Among 9 crystals that contain titanium, which has a basal-plane Drude plasma energy of 3.827 eV, within 0.100 eV? To find out, we calculated the basal-plane Drude plasma energy of one candidate at a time with PBE in VASP. The table below gives the Fermi velocity for each candidate, as obtained in earlier calculations.

| candidate | structure | mean Fermi velocity (×10⁵ m/s) |
|---|---|---|
| Ti2Zn | I4/mmm | 2.692 |
| TiVC | R3m | 2.662 |
| Ti2AlCo | R3m | 1.991 |
| ZrTiC2 | R-3m | 5.491 |
| Ti2AlCo | P4/mmm | 1.913 |
| TiN | rock salt | 6.999 |
| TiTaAlRu | P4mm | 2.434 |
| TiCrCN | P4/mmm | 3.029 |
| TiNbB2 | P4/mmm | 6.660 |

In earlier results for crystals that contain titanium, the Fermi velocity and the basal-plane Drude plasma energy mostly rise together, so that a higher Fermi velocity goes with a higher basal-plane Drude plasma energy. We use this to pick candidates.

Starting with TiNbB2, we obtain a basal-plane Drude plasma energy of 6.046 eV. The value lies above the target. A crystal with a lower Fermi velocity is therefore next: Ti2Zn, whose Fermi velocity is 2.692 ×10⁵ m/s. It gives 3.901 eV. This crystal is the one we were looking for, and the search ends here.